To find a crystal with a band gap of 5.33 eV (within 0.10 eV) among 11 crystals that contain tungsten, I ran HSE06@PBE calculations in GPAW, one candidate after another. Bear in mind that the structures were relaxed with a different method, PBE, before these runs.

For guidance, the table below gives the known mean atomic mass of each candidate.

```json
[
  {"candidate": "WSnO5 (Pmn2_1)", "mean atomic mass (u)": 54.65},
  {"candidate": "WMoO6 (Amm2)", "mean atomic mass (u)": 46.97},
  {"candidate": "MgWO4 (P2/c)", "mean atomic mass (u)": 45.36},
  {"candidate": "HfW2SnO10 (Cm)", "mean atomic mass (u)": 58.92},
  {"candidate": "WSe3 (P-42_1m)", "mean atomic mass (u)": 105.19},
  {"candidate": "Ca2WSeO8 (I-4)", "mean atomic mass (u)": 39.25},
  {"candidate": "WMoO6 (Cmm2)", "mean atomic mass (u)": 46.97},
  {"candidate": "Ga3In3WO12 (R3)", "mean atomic mass (u)": 48.92},
  {"candidate": "Ca3WO6 (P2_1/c)", "mean atomic mass (u)": 40.01},
  {"candidate": "WMoO6 (Cmmm)", "mean atomic mass (u)": 46.97},
  {"candidate": "WN2 (Fd-3m)", "mean atomic mass (u)": 70.62}
]
```

For crystals that contain tungsten, previous results suggest that where the mean atomic mass is higher, the band gap is mostly smaller. I let that guide the search.

The search began with HfW2SnO10, giving 2.33 eV.

Too low, so I moved to a crystal with a lower mean atomic mass, namely Ca2WSeO8 (39.25 u), which gave 5.66 eV.

Drawing a straight line through the two latest results gives about 41.20 u for the mean atomic mass. Ca3WO6, at 40.01 u, is the nearest of the remaining crystals, and its result was 4.98 eV.

No luck, I'm sorry to say. The search is done, and whilst the results and the guiding rule suggest a mean atomic mass somewhere from 39.25 u to 40.01 u, there isn't an untried candidate within those bounds. Of everything tested, Ca2WSeO8 came nearest, at 5.66 eV.